## Screening crystals of space group Pmn2_1 for a given volume per atom

Among 11 crystals of space group Pmn2_1, one with a volume per atom of 12.91 Å³, within 0.60 Å³, is sought. Candidates are calculated one at a time with PET-OMat-S in UPET 0.3.1. The table gives the mean atomic mass, already known, for every candidate.

```
candidate   mean atomic mass (u)
Ga2AsP                        61
Al2AsP                        40
Al2CoNi                       43
CuAgAs2Te2                    96
TiAlPdAs                      64
CdSO4                         35
AlNiPdBi                     100
AlNi2Sb                       67
In2AsP                        84
RuGeS                         69
NiPdSi2                       55
```

The choice rests on earlier results for crystals of space group Pmn2_1, in which a higher mean atomic mass mostly comes with a larger volume per atom.

The first calculation, for Al2AsP, gives 22.15 Å³.

Too high, so the search moves to a lower mean atomic mass. CdSO4, at 35 u, gives 13.07 Å³.

This crystal meets the target within the tolerance, which ends the search.